The aim is to find the share of Al replaced by Ga that brings the effective electron mass of AlCuO2 (P6_3/mmc) to 0.722 mₑ within 0.010 mₑ. We calculate this with r2SCAN in VASP 6.6.1. We compute this quantity only at 0, 25, 50, 75 and 100 %.

The first run, at 25 %, gives 0.629 mₑ. The value falls short of the target. Since one run does not reveal the direction, we calculate a second point at 75 % and obtain 0.520 mₑ. We reverse direction and run at 0 %, because the last step led away from the target, and obtain 0.718 mₑ. This result lies within the tolerance, and the search ends.